## What thickness of a film with (10-10) faces gives InAs (wurtzite) the band gap we are after

At what thickness of a film with (10-10) faces does the band gap of InAs (wurtzite) reach 0.65 eV, to within 0.05 eV? Calculations with RPBE in GPAW answer the question. The structures used here come from an earlier relaxation with PBE, a different method from the one used for the values. The calculations can only be run at a fixed set of settings, however: 3.8, 7.6, 11.3 and 15.1 Å.

The opening run is made at 7.6 Å and returns 0.95 eV. Too high, then. Since one result says nothing about the direction of change, a further run follows at 3.8 Å, producing 1.50 eV. That was the wrong direction, so the next run is on the other side, at 15.1 Å, and gives 0.47 eV. Since the results at 7.6 Å and 15.1 Å bracket the target, we try 11.3 Å, which sits between them, and obtain 0.66 eV. Close enough to the target of 0.65 eV, that result ends the search.